# Search among crystals of space group P-3m1 for a given band gap

With LDA in GPAW 26.7.0, 8 crystals of space group P-3m1 are calculated one at a time until a band gap within 0.080 eV of 0.953 eV is found. Geometries were taken from a prior relaxation with PBEsol. Below is the known mean atomic mass of every candidate.

```json
[
  {"candidate": "Ba3Hf2TiO9", "mean atomic mass (u)": 64.1},
  {"candidate": "ZrPb2O6", "mean atomic mass (u)": 66.8},
  {"candidate": "Mg2ZnTe3", "mean atomic mass (u)": 82.8},
  {"candidate": "Bi2SbTe3", "mean atomic mass (u)": 153.8},
  {"candidate": "MgZn2O3", "mean atomic mass (u)": 33.8},
  {"candidate": "CaZn2P2", "mean atomic mass (u)": 46.6},
  {"candidate": "Rb2LiRhCl6", "mean atomic mass (u)": 49.3},
  {"candidate": "HfCrSb2", "mean atomic mass (u)": 118.5}
]
```

The choice is guided by earlier results for crystals of space group P-3m1: in most of them, a higher mean atomic mass is accompanied by a smaller band gap. Ba3Hf2TiO9 is calculated first, giving a band gap of 2.570 eV. The result exceeds the target. The next candidate therefore has a higher mean atomic mass: HfCrSb2 (118.5 u), which gives 0.000 eV. This is too low, so a crystal with a lower mean atomic mass is taken next: Mg2ZnTe3, with 82.8 u. It gives 0.000 eV. The result falls short of the target. The next candidate therefore has a lower mean atomic mass: ZrPb2O6 (66.8 u), which gives 0.167 eV. No crystal was found to meet the target of 0.953 eV. According to the rule governing the search and the values obtained so far, the required mean atomic mass lies between 64.1 u and 66.8 u, and none of the untried candidates lies within that span. Closest recorded value: 0.167 eV, for ZrPb2O6.